## Finding the pressure that gives NbRu3O8 (Cmmm) a wanted density

We look for the pressure that brings the density of NbRu3O8 (Cmmm) to 6.930 g/cm³, allowing a deviation of 0.007 g/cm³. The runs are PBEsol calculations carried out in SIESTA. Here the available settings are 0, 2, 4 and 6 GPa, and results exist for no others.

The first run, at 0 GPa, gives 6.783 g/cm³. The result up to now is too low. It is known that pressure raises the density, so the setting should be changed in that sense, and we therefore try 4 GPa, obtaining 6.878 g/cm³. The linear estimate from the last two runs is about 6.2 GPa, so the next run is at the nearest available setting, 6 GPa. It gives 6.926 g/cm³. This meets the target of 6.930 g/cm³ within the tolerance, which ends the search.